The search looked for a minimum direct gap of 2.1 eV, within 0.1 eV, among 11 crystals of four elements. Each candidate was calculated in turn in Quantum ESPRESSO 7.5 at the AM05 level. Structural relaxation had been done beforehand with PBEsol.

For all candidates, the mean atomic mass was known beforehand:

\begin{tabular}{lrr}
\hline
candidate & structure & mean atomic mass (u) \\
\hline
NaAsTeSe & P3m1 & 76.1 \\
LaYAl2O6 & R32 & 37.8 \\
YAlGaN3 & Cm & 37.9 \\
ZrTiPb2O6 & P4mm & 64.9 \\
YAl2GaN4 & P-42m & 33.6 \\
KNaNb2O6 & Pmm2 & 34.4 \\
Al2GaInN4 & P2/m & 36.8 \\
ZrPbBi2O6 & I-42m & 81.2 \\
GaInB2N4 & P2/m & 32.8 \\
YScGaN3 & Cm & 40.9 \\
Cs2GaAgCl6 & Fm-3m & 65.6 \\
\hline
\end{tabular}

Earlier results for crystals of four elements showed that those with a higher mean atomic mass mostly had a smaller minimum direct gap, and this guided the choice of candidates.

1. First, YAl2GaN4 was taken, giving a minimum direct gap of 2.5 eV.
2. A candidate with a higher mean atomic mass was needed because the result was too high. YScGaN3, with 40.9 u, gave 0.8 eV.
3. A linear estimate from the last two results placed the target near a mean atomic mass of 35.3 u. The closest candidate left was KNaNb2O6, with 34.4 u, which gave 2.1 eV.

The search ended here, since this was the crystal that had been sought.